Our task is to find, among 10 crystals of space group R3m that contain nitrogen, a crystal with a formation energy of -1.345 eV/atom, within 0.030 eV/atom. Each candidate gets its own LDA calculation in CP2K 2026.2. Here is the volume per atom for each candidate, taken from earlier calculations.

| candidate | volume per atom (Å³) |
|---|---|
| AlBAsN | 12.04 |
| Al2GaAs2N5 | 12.57 |
| Ga4InSbN4 | 14.88 |
| Al2Ga3As3N2 | 17.06 |
| AlBN2 | 7.95 |
| ScInN2 | 14.51 |
| AlTlPN | 16.77 |
| ScAl2In2N5 | 12.91 |
| Ge2SiN4 | 9.11 |
| AlAsPN | 16.05 |

For crystals of space group R3m that contain nitrogen, earlier results tell us something useful: when the volume per atom is larger, the formation energy is mostly higher too. So we let the volume per atom steer the search.

We start with AlTlPN, and its formation energy comes out at -0.313 eV/atom.

Since we're above the target, we try Ge2SiN4, with its smaller volume per atom of 9.11 Å³. It gives -0.705 eV/atom.

That lands too high. We choose AlBN2, which has a smaller volume per atom of 7.95 Å³, and get -1.340 eV/atom.

That is the one we want, so we stop the search after three runs.